### Dependence of the volume per atom of Al2InAs3 (P3m1) on biaxial strain in the (0001) plane

Target: volume per atom of Al2InAs3 (P3m1) equal to 24.20 Å³ (tolerance 0.05 Å³). Varied: biaxial strain in the (0001) plane. Method: MACE-MPA-0, MACE 0.3.16. The data set contains runs at -3, -2, -1 and 0 % and at no other settings.

The search starts at 0 %, which gives 25.20 Å³.

Value so far: too high. Physically, stretching a crystal usually gives it more volume. The search therefore moves to −1 %, with the result 24.86 Å³.

A linear estimate based on the last two runs gives −2.9 %. The closest available setting is −3 %. It yields 24.19 Å³.

This value meets the target within the tolerance, and the search is finished after three runs.